Among 11 crystals of space group C2 that contain phosphorus, one with a volume per atom of 19.9 Å³ is sought, within 0.6 Å³. The volume per atom comes from r2SCAN runs in the unnamed code, one candidate after the other. The mean atomic mass of each candidate is already known:

```
candidate    mean atomic mass (u)
Zn3SiGe2P6                  46.28
AlGaP2O8                    23.89
Zn2Ge2Sb3P                  84.03
Zn2Si2As3P                  55.33
Ga3As2PO12                  32.33
Cu3PSe2S2                   55.46
Cd2Ge2Sb3P                  95.79
Hg2Ge2Sb3P                 117.84
Ga3InB2P6                   44.29
Al2Ga4As3P3                 54.21
AlPSe2S2                    46.67
```

For crystals of space group C2 that contain phosphorus, earlier results link a higher mean atomic mass to a larger volume per atom in most cases, which helps pick the next candidate. First: Zn2Ge2Sb3P. Result: 26.1 Å³. Too high. Next comes Al2Ga4As3P3, with a lower mean atomic mass of 54.21 u. Result: 21.5 Å³. Linear estimate: a mean atomic mass of about 43.84 u. Nearest remaining candidate: Ga3InB2P6, at 44.29 u. Result: 17.7 Å³. A linear estimate from the last two results gives a mean atomic mass of about 50.03 u. The closest remaining candidate is AlPSe2S2, with 46.67 u. It gives 24.9 Å³. Above the target. Zn3SiGe2P6 has a lower mean atomic mass, 46.28 u, and gives 19.5 Å³. This is the crystal that was looked for, so the search ends.